This entry seeks a crystal with a shear modulus of 23 GPa, within 2 GPa, among 14 crystals of space group P1. Each candidate is calculated in turn with PET-OMat-S, using UPET. The table below lists the mean nearest-neighbour distance for each candidate, taken from earlier calculations.

| candidate | mean nearest-neighbour distance (Å) |
|---|---|
| MgZnSiGeN4 | 1.8601 |
| AlGa2In3As6 | 2.5322 |
| MgZn3Ge2Sn2N8 | 1.9714 |
| TlAgTeS | 2.6273 |
| SiGe2Pb | 2.5133 |
| AlGa3Sb2P6 | 2.4274 |
| Al7Sb3AsP3 | 2.4637 |
| ScAl6Ga3In2P12 | 2.3992 |
| Al7SbAs3P3 | 2.4298 |
| Si6GeSn2C3 | 1.9496 |
| AlGa3Sb2As2 | 2.5421 |
| Ga4Ag4TeSeS6 | 2.4098 |
| Zn2HgSe3 | 2.4974 |
| CrWMo2O12 | 1.7551 |

Within crystals of space group P1, earlier work shows that a lower shear modulus is mostly found together with a larger mean nearest-neighbour distance, and candidates are chosen accordingly.

Starting with MgZnSiGeN4, one obtains 100 GPa. The value lies above the target, so TlAgTeS, whose mean nearest-neighbour distance of 2.6273 Å is larger, is calculated next, giving 13 GPa. A linear estimate from the last two results places the target near a mean nearest-neighbour distance of 2.5391 Å. The closest remaining candidate is AlGa3Sb2As2, at 2.5421 Å, which yields 32 GPa. Outcome: no match found. The results gathered, taken together with the rule that steered the search, place the mean nearest-neighbour distance of the wanted crystal between 2.5421 Å and 2.6273 Å. No remaining candidate has a mean nearest-neighbour distance in that interval. Closest result: AlGa3Sb2As2, with 32 GPa.